Target: a maximum gap near the Fermi level of 3.0 eV, within 0.1 eV. Candidates: 13 point defects in crystals that contain silicon. Method: r2SCAN in VASP 6.6.1, one candidate per run.

Earlier calculations give the distance to the site's neighbours of each candidate:

| candidate | crystal structure | defect | mean distance to neighbours (Å) |
|---|---|---|---|
| Be2SiGeAs4 | I-4 | S-doped, cell of 32 atoms | 2.3129 |
| CdSiP2 | I-42d | Sb-doped, cell of 32 atoms | 2.5741 |
| Si5Ge2 | R-3m | 8.33% Ga | 2.3952 |
| SiO2 | C2/c | N-doped, cell of 24 atoms | 1.6832 |
| SiGe3 | P3m1 | Al-doped, cell of 36 atoms | 2.4502 |
| Si7SnC8 | F-43m | In-doped, cell of 32 atoms | 2.1737 |
| Si4SnC5 | P3m1 | B-doped, cell of 40 atoms | 1.8132 |
| Si5Ge | Cm | 16.7% Sb | 2.5814 |
| Si7Sn | P-4m2 | Ga-doped, cell of 32 atoms | 2.4006 |
| Mg2SiSnO6 | R3 | Ga-doped, cell of 40 atoms | 2.0093 |
| Sc2Si2O7 | C2/m | 25% Pb | 2.3246 |
| Cu2HgSiS4 | Pmn2_1 | In-doped, cell of 32 atoms | 2.6481 |
| MgGa2SiN4 | I-42m | In-doped, cell of 40 atoms | 2.1183 |

Within point defects in crystals that contain silicon, earlier results indicate that the maximum gap near the Fermi level is mostly smaller where the distance to the site's neighbours is larger. This guides which candidate comes next. First calculated is In-doped Cu2HgSiS4: 0.5 eV. Below the target. Next is In-doped Si7SnC8, whose distance to the site's neighbours is smaller at 2.1737 Å, giving 1.7 eV. Too low, so the search moves to a smaller distance to the site's neighbours and takes Ga-doped Mg2SiSnO6 (2.0093 Å), which yields 4.5 eV. Linear estimate: a distance to the site's neighbours of about 2.0974 Å. Nearest remaining candidate: In-doped MgGa2SiN4, at 2.1183 Å, giving 3.1 eV. This crystal is the one sought, and the search ends.